Which of 8 crystals with the Heusler structure has a net spin moment per atom of 1.04 μB, to within 0.03 μB? To answer this, the net spin moment per atom is calculated for one candidate at a time, with PBEsol in CP2K. The table below lists the density of states near the Fermi level of each candidate, taken from earlier calculations.

\begin{tabular}{lr}
\hline
candidate & DOS within 0.2 eV of the Fermi level (states/eV per atom) \\
\hline
AlFe2W & 0.78 \\
TiAl2Ni & 1.07 \\
MnNi2Si & 0.65 \\
MnCo2Si & 0.30 \\
TiCo2Sn & 0.29 \\
CrAlFe2 & 0.89 \\
MnPd2Ge & 0.48 \\
AlFe2Mo & 0.87 \\
\hline
\end{tabular}

Since earlier results for crystals with the Heusler structure show the net spin moment per atom mostly to be smaller when the density of states near the Fermi level is higher, the candidates are chosen with this in mind.

The search begins with TiAl2Ni, for which the calculation gives 0.00 μB. The result is below the target. We therefore move to a lower density of states near the Fermi level and take MnPd2Ge (0.48 states/eV per atom), which gives 1.03 μB. Since this agrees with 1.04 μB, the crystal sought has been found, after two runs.